The effective hole mass of crystals of four elements: picking a crystal that meets a target

We are looking for an effective hole mass of 1.309 mₑ, within 0.040 mₑ, among 9 crystals of four elements. The effective hole mass is calculated for one crystal at a time, with r2SCAN in GPAW 26.7.0.

For each candidate, the band gap is known from earlier calculations and is shown in the table.

| candidate | structure | band gap (eV) |
|---|---|---|
| NaLaZr2O6 | Amm2 | 4.0 |
| Y3Sc2InN6 | P2/m | 1.0 |
| Mg2Cd3Hg3S8 | P222 | 1.4 |
| Na2SrSnS4 | I-42m | 2.9 |
| Hf2Ti2SeS7 | Cm | 0.3 |
| HfSiSn2O8 | Pmmm | 2.4 |
| TaSn2BiO6 | R-3 | 2.2 |
| Ca2ZrSnS6 | P2_1/c | 1.0 |
| AlIn6As6P | Cm | 0.5 |

Among crystals of four elements, a larger band gap has mostly gone with a larger effective hole mass in earlier results, which tells us where to look.

As a first try we take Hf2Ti2SeS7. The calculated effective hole mass is 0.511 mₑ. Being below the target, the result points to a larger band gap. For TaSn2BiO6 (band gap 2.2 eV), the calculation gave 0.582 mₑ. Since the result is too low, NaLaZr2O6 comes next. Its band gap of 4.0 eV is larger. The calculation gives 1.486 mₑ. That's above the target. Next is Na2SrSnS4, whose band gap is smaller at 2.9 eV, and it gives 1.291 mₑ. That matches the target of 1.309 mₑ, so the search ends with this crystal.